Which strain along [001] under uniaxial stress gives Al2InBN4 (P-42m) the wanted bulk modulus

Question: for which strain along [001] under uniaxial stress is the bulk modulus of Al2InBN4 (P-42m) equal to 215.15 GPa, within 0.60 GPa? I settle it with calculations at the PBEsol level in Quantum ESPRESSO 7.5. Only the following settings can be computed: -2, -1, 0, +1 and +2 %.

A first run at +1 % yields 206.98 GPa.

This is too low, and one run does not tell me which way to go, so I try 0 %. It gives 209.88 GPa.

From the last two points, a straight line gives roughly -1.8 %. The closest setting I can use is -2 %, and it gives 215.18 GPa.

The result lies within the tolerance, and I end the search.